The question was which of 13 crystals of space group P-3m1 had a maximum zone-centre phonon frequency without LO shift of 234.92 cm⁻¹, within 20.00 cm⁻¹. The maximum zone-centre phonon frequency without LO shift was calculated for one candidate at a time with PBEsol in GPAW 26.7.0. Below, each candidate is listed with its mean nearest-neighbour distance, taken from earlier calculations.

| candidate | mean nearest-neighbour distance (Å) |
|---|---|
| RbAgCl2 | 2.8769 |
| BaSi2 | 2.7023 |
| CaMg2Bi2 | 2.9872 |
| Sc3C2Cl | 2.3278 |
| KAgI2 | 3.1421 |
| SrCd2As2 | 2.7922 |
| SiGe5 | 2.4320 |
| NbMo2 | 2.7336 |
| Al2CuPt | 2.5392 |
| Pt2Ge3 | 2.5610 |
| LiGaS2 | 2.5003 |
| Mg2GeO4 | 1.8640 |
| Sn2PbSe2S | 2.9347 |

The search was guided by a trend seen earlier for crystals of space group P-3m1: where the mean nearest-neighbour distance was larger, the maximum zone-centre phonon frequency without LO shift was mostly lower.

First, LiGaS2 was taken, giving a maximum zone-centre phonon frequency without LO shift of 379.05 cm⁻¹.

Since the value exceeded the target, the next candidate was BaSi2, with a larger mean nearest-neighbour distance of 2.7023 Å. Its result was 415.75 cm⁻¹.

Contrary to the rule of thumb, BaSi2 gave a value further from the target. The mean nearest-neighbour distance alone did not decide the outcome. To bring the value down, CaMg2Bi2 was calculated next, its mean nearest-neighbour distance being 2.9872 Å and thus larger. The result was 233.37 cm⁻¹.

With this result the crystal sought was found, and no further candidates were calculated.